We look for the biaxial strain in the (001) plane that brings the volume per atom of ZrSO (P4/nmm) to 13.390 Å³ (tolerance 0.020 Å³), using LDA in CP2K 2026.2. Runs are possible only at -1.5, -0.75, 0, +0.75 and +1.5 %.

The first try uses 0 % and yields 13.127 Å³. With the value too low, the search turns to +0.75 %, because stretching a crystal usually gives it more volume. The run gives 13.252 Å³. By a straight line through the two latest runs, the target falls at about +1.58 %. The closest setting, +1.5 %, yields 13.378 Å³. That is within the tolerance. The search ends after three runs.

This table collects the runs described above and keeps their original order.

| strain (%) | volume per atom (Å³) |
|---|---|
| 0 | 13.127 |
| 0.75 | 13.252 |
| 1.5 | 13.378 |